The task is to find, among 11 crystals of three elements, one with a mean nearest-neighbour distance of 2.8349 Å, give or take 0.0300 Å. Each candidate is calculated in turn with PBEsol in Quantum ESPRESSO 7.5.

The mean atomic mass of each candidate is known in advance, as the table shows:

| candidate | mean atomic mass (u) |
|---|---|
| GeSn3O8 (P2/m) | 46 |
| In5Te3S2 (I4/mmm) | 102 |
| La2Br3F3 (P-6) | 72 |
| Y4GaSb (R-3m) | 91 |
| Ca2ClF3 (R3m) | 29 |
| ZrNb2C3 (P-3m1) | 52 |
| Ba3GaO5 (I4/mcm) | 62 |
| SrFe2Bi2 (I4/mmm) | 123 |
| Ga3AlN4 (Pm-3m) | 37 |
| Na4IrO4 (I4/m) | 39 |
| Al5NiRh4 (P4/m) | 61 |

In earlier results for crystals of three elements, those with a higher mean atomic mass mostly had a larger mean nearest-neighbour distance. This rule shapes which candidate comes next. The first calculation is for Na4IrO4. It yields 2.0829 Å. This is below the target. A candidate with a higher mean atomic mass should help, and In5Te3S2 has one, at 102 u. Its result is 2.8386 Å. That makes this crystal the answer. It took two runs to find it.